Out of 10 crystals of space group P1, one is sought whose formation energy equals -0.972 eV/atom within 0.080 eV/atom. The formation energy is computed candidate by candidate with PBE in VASP. The volume per atom of every candidate is known from earlier calculations. The following table collects these values.

| candidate | volume per atom (Å³) |
|---|---|
| Mg2Zn2TeSeS2 | 24.80 |
| Mg2WMoH4O10 | 12.30 |
| ScAlGaInN4 | 13.11 |
| Mg4HfSi2SnN8 | 12.37 |
| TaVTe5Se3 | 27.08 |
| NaLi7B4O10 | 9.78 |
| Si2GeSn3S12 | 26.16 |
| In4As2PN | 24.89 |
| SiGe4SnN8 | 11.89 |
| AlInAg2O4 | 13.27 |

Among crystals of space group P1, the volume per atom and the formation energy mostly rise together, according to earlier results. The search uses this relation.

1. The calculation begins with In4As2PN and yields -0.044 eV/atom.
2. The target lies below this value. The next crystal should have a smaller volume per atom, and AlInAg2O4, at 13.27 Å³, is chosen. Its result is -1.472 eV/atom.
3. This result is too low. A crystal with a larger volume per atom is taken next. This is Mg2Zn2TeSeS2, with a volume per atom of 24.80 Å³, and it gives -0.932 eV/atom.

This is the crystal that was looked for. No further candidate needs to be examined.